This brief looks for the pressure at which BP (zinc blende) has a band gap of 1.02 eV, to within 0.02 eV. The calculations use PBE and are run with the unnamed plane-wave code. For reference, the available settings are -2, -1, 0, 1.8, 4.2, 9, 18, 30, 45 and 60 GPa, and no others.

The first run, at 0 GPa, gives 1.25 eV.
With the value too high and only one point so far, we add a run at 18 GPa, which gives 1.11 eV.
From the last two runs, a linear estimate gives roughly 29.6 GPa. The next run is at 30 GPa, the nearest available setting, with a result of 1.03 eV.
This lies within the tolerance, so the search ends after three runs.